I want the strain along [100] under uniaxial stress at which the uniaxial stress of CoPtSi2 (Pmc2_1) reaches 2.5 GPa, within 0.4 GPa. I calculate it with LDA in SIESTA 5.4.2. Only -2.4, -1.2, +1.2 and +2.4 % can be computed, so I stay with those.

The first run, at +2.4 %, gives 3.7 GPa.

Current result: too high. Because more stretching needs more tensile stress, the next setting is +1.2 %. It gives 1.7 GPa.

There is no setting to report. The target sits between the results for the adjacent settings +1.2 % and +2.4 %, and neither is close enough. Of the two, +1.2 % is closer (1.7 GPa). On a straight line between them, 2.5 GPa corresponds to about +1.7 %.